I ran PBEsol in VASP to find the share of N replaced by C at which ZrHf3N4 (Pmmm) reaches a lattice parameter c of 6.4006 Å. The tolerance was 0.0030 Å. The runs are limited to 0, 6.25, 12.5 and 25 %.

At 25 %, the first result is 6.4216 Å. My first run sat at the very end of the available settings. Its value came out too high. So the search can only move in one direction. I ran 12.5 % next. The result is 6.4051 Å. The linear estimate from the last two runs is about 9.1 %. I used 6.25 %, the closest setting, and got 6.3925 Å. The target of 6.4006 Å lies between the results for 6.25 % and 12.5 %. These two are neighbouring settings. Neither result is within the tolerance. The closer one is 12.5 %, with 6.4051 Å. A straight line between the two results would reach the target at about 10.3 %.